Goal: a minimum optical phonon frequency of 80 cm⁻¹, within 6 cm⁻¹, among 15 crystals of space group I-4m2. Candidates are run singly with PET-OMat-S in UPET. Earlier calculations give the bulk modulus for each candidate:

```
candidate	bulk modulus (GPa)
Al2InAsN2	109.93
Si4SnC5	185.77
TaSi2C3	196.25
Al2InP2N	91.56
La2Ga5In5Co	42.53
Si2SnC3	173.99
HfPtRuSi2	197.40
Si2Ge3Sn	59.74
Fe2CoNi	162.84
MgZn2Hg2Te5	36.15
GaIn2As3	51.54
ScAl2N3	168.05
SrZnPdGe2	65.07
MgCd4Te5	34.40
NbAl2Ni	134.78
```

Among crystals of space group I-4m2, a higher bulk modulus has mostly gone with a higher minimum optical phonon frequency in earlier results. The search uses this to choose candidates. Starting with SrZnPdGe2, the calculated minimum optical phonon frequency is 45 cm⁻¹. The value is too low. Al2InP2N, whose bulk modulus is higher at 91.56 GPa, gives 81 cm⁻¹. With this result inside the tolerance, this crystal is the answer. The search ends.